To find the biaxial strain in the (100) plane at which the band gap of B3As2P (Imm2) is 1.630 eV, within 0.010 eV, I ran a series of calculations with mBJ in VASP. For the structures, I took the ones previously relaxed with r2SCAN. I should add that I can only run the calculations at 0, +0.8, +1.6 and +2.4 % and at nothing in between.

To begin with I tried 0 %, which gave 1.772 eV. Because the run at the end of the range already gave too high a value, the remaining candidates all lay on one side of it. Of those, +0.8 % was next, and it gave 1.709 eV. The last two runs, joined by a straight line, point to about +1.80 %. I ran the nearest setting available, +1.6 %, which came out at 1.651 eV. This was in the right direction but still short, so I continued to +2.4 % and got 1.601 eV. No setting reached the target in the end. +1.6 % and +2.4 % are neighbours among the available settings, and 1.630 eV lies between their results, yet neither result falls within the tolerance. The closer of the two is +1.6 %, with 1.651 eV, and a straight line between them reaches the target at about +1.94 %.